# C (diamond): dependence of the minimum direct gap on shear strain between [110] and [001]

Calculations with HSE06 in VASP 6.6.1 were used to find the shear strain between [110] and [001] that brings the minimum direct gap of C (diamond) to 7.0 eV within 0.1 eV. Prior to these calculations, the crystal structures were relaxed with PBEsol. Within this data set, the setting takes the values 0, +1.5, +3 and +4.5 % only.

The initial calculation at +3 % yields 6.5 eV.

The result lies below the target. A second run at +4.5 %, needed to establish the direction, gives 6.2 eV.

Drawing a straight line through the last two points places the target at about +0.5 %. The run at 0 %, the nearest available setting, gives 7.0 eV.

This value lies within the tolerance of the target, and the search stops here.